Search over the strain along [110] under uniaxial stress for a target mean nearest-neighbour distance in LuGa5Co (P4/mmm)

Objective: the strain along [110] under uniaxial stress at which LuGa5Co (P4/mmm) has a mean nearest-neighbour distance of 2.5655 Å, to within 0.0010 Å. Method: r2SCAN as implemented in GPAW. Calculations are available only at the following settings: -1.6, -0.8, 0, +0.8 and +1.6 %.

The search starts at 0 %, giving 2.5725 Å.

The current value is too high. Since stretching a crystal usually moves its atoms apart, the next run uses −0.8 % and gives 2.5658 Å. This meets the target of 2.5655 Å within tolerance, and the search stops.